Which biaxial strain in its plane gives MoSeS (single layer) a mean nearest-neighbour distance of 2.4741 Å, within 0.0008 Å? Calculations with PBE, carried out in GPAW, settle this. No settings other than 0, +0.5, +1 and +2 % can be run.

Starting at 0 %, the calculation returns 2.4585 Å. Because stretching a crystal usually moves its atoms apart, the search can respond to a value that is too low in a definite way. It continues with +1 %. That run gives 2.4659 Å. A straight line through the last two runs reaches the target at about +2.11 %. The nearest available setting is +2 %, which gives 2.4737 Å. This result is within the tolerance. No further run is needed.

The table below lists all runs described above. They appear in the order in which they were made.

```
strain (%),mean nearest-neighbour distance (Å)
0,2.4585
1,2.4659
2,2.4737
```